Locating a wanted surface energy among films with (11-20) faces

Calculations with PBEsol in GPAW are used to search 15 films with (11-20) faces for one whose surface energy comes to 2.36 J/m², allowing a deviation of 0.06 J/m², with one candidate calculated at a time.

As a starting point, the table below collects the mean nearest-neighbour distance of each candidate, as obtained in earlier calculations.

```
candidate	crystal structure	film	mean nearest-neighbour distance (Å)
TlBiS2(11-20)	R-3m	4.1 Å	2.6555
CdTe(11-20)	wurtzite	4.6 Å	2.7279
NaBeAs(11-20)	P6_3/mmc	5.7 Å	2.3591
ZrSiC2(11-20)	R3m	4.9 Å	1.9300
Cs2O(11-20)	R-3m	8.2 Å	2.6255
GaIn2Sb3(11-20)	P3m1	4.5 Å	2.6957
GaIn2SbAs2(11-20)	P3m1	4.3 Å	2.5437
YAuGe(11-20)	P6_3mc	4.4 Å	2.7427
AlBP2(11-20)	R3m	7.0 Å	2.0397
GePb3C2(11-20)	P3m1	7.8 Å	2.2950
Tl2BrCl(11-20)	R-3m	6.8 Å	3.1095
Al2AsP(11-20)	P3m1	15.7 Å	2.3777
LiGaS2(11-20)	P3m1	3.8 Å	2.2332
In2AsP(11-20)	R3m	8.5 Å	2.5472
TaSi3C4(11-20)	P3m1	6.3 Å	1.8471
```

Earlier results for films with (11-20) faces show that those with a larger mean nearest-neighbour distance mostly have a lower surface energy, and this trend guides the choice of candidates.

The first candidate is LiGaS2(11-20), and its surface energy is calculated to be 0.29 J/m².

The result lies below the target, so the next candidate should have a smaller mean nearest-neighbour distance. This is TaSi3C4(11-20), whose mean nearest-neighbour distance is 1.8471 Å, and it yields 2.37 J/m².

TaSi3C4(11-20) meets the target with 2.37 J/m², and the search ends after two runs.